Finding the biaxial strain in the (0001) plane that gives CaY2CrO6 (R-3) a chosen mean nearest-neighbour distance

The biaxial strain in the (0001) plane is varied until the mean nearest-neighbour distance of CaY2CrO6 (R-3) comes to 2.007 Å, within 0.002 Å. The runs use PBEsol in VASP 6.6.1. A run can be set up at -3, -2, -1 and 0 %, but not at any other setting.

The first run, at 0 %, gives 2.013 Å. The current result is too high, and stretching a crystal usually moves its atoms apart. The search therefore continues with −2 %, which gives 1.992 Å.

A linear estimate from the last two runs points to about −0.6 %. The closest setting on offer is −1 %. It gives 2.003 Å. The search ends without a match. Between −1 % and 0 %, two adjacent settings, the result passes 2.007 Å, yet neither lands within the tolerance. −1 % comes closest, giving 2.003 Å. Interpolating linearly between them gives a setting of about −0.6 %.